We search 13 films that contain selenium for an ionisation energy of 4.0 eV, within 0.1 eV, calculating one candidate at a time with WC in SIESTA.

Previous calculations supply the mean nearest-neighbour distance for all candidates, which the table shows.

```
candidate	crystal structure	film	mean nearest-neighbour distance (Å)
Ga2Se3(0001)	R-3c	8.8 Å	2.580
La3B3Se2O7(010)	–	8 Å, Se at the surface	1.661
CdSe(10-10)	–	11 Å, Se at the surface	2.601
GaCuSe2(110)	I-42d	11.9 Å	2.400
ZnCu2GeSe2S2(010)	Pmn2_1	13.2 Å	2.295
PbSe(001)	–	9 Å, Pb at the surface	2.990
TlCuSe2(110)	I-42d	8.3 Å	2.450
Mg2Zn2SeS3(11-20)	P3m1	3.9 Å	2.345
Cd3TeSe2(10-10)	–	11 Å, Te at the surface	2.654
Ba2PbSe3(001)	–	9 Å, Ba at the surface	3.085
Cd3Se2S(10-10)	–	11 Å, S at the surface	2.542
SnPbSeS(11-20)	R3m	10.5 Å	2.724
Mg2PbSe3(001)	–	9 Å, Mg at the surface	2.863
```

Earlier results for films that contain selenium show that those with a larger mean nearest-neighbour distance mostly have a lower ionisation energy. We use this to guide the choice.

For Ga2Se3(0001), our first candidate, the ionisation energy is 6.0 eV.

Since the value lies above the target, we move to a larger mean nearest-neighbour distance and take Ba2PbSe3(001), at 3.085 Å. It yields 3.7 eV.

Linear estimate: a mean nearest-neighbour distance of about 3.019 Å. Among the remaining crystals, PbSe(001) (2.990 Å) comes nearest, and its result is 4.5 eV.

The three runs do not produce a match. We expect the wanted crystal to have a mean nearest-neighbour distance between 2.990 Å and 3.085 Å, based on the results so far and the guiding rule, yet no untried candidate falls between these values. The closest result remains 3.7 eV, for Ba2PbSe3(001).